We look for the biaxial strain in the (0001) plane that gives Mg3Hg2SeS4 (R3m) a strain normal to the plane of −1.97 %, to within 0.20 %, using PBEsol in VASP 6.6.1. We can run the calculations only at -2, -1, +1 and +2 %.

First run at −1 %: 1.02 %. The current value is too high. Because a crystal that is stretched in a plane usually gets thinner across it, the search continues with +1 % and gets −1.03 %. Drawing a straight line through the last two points puts the target near +1.9 %. At +2 %, the nearest option, we obtain −2.08 %. That lies close enough to −1.97 %, and the search ends after three runs.

Here are the runs from this entry, in the order they ran.

```
strain (%),normal strain (%)
-1,1.02
1,-1.03
2,-2.08
```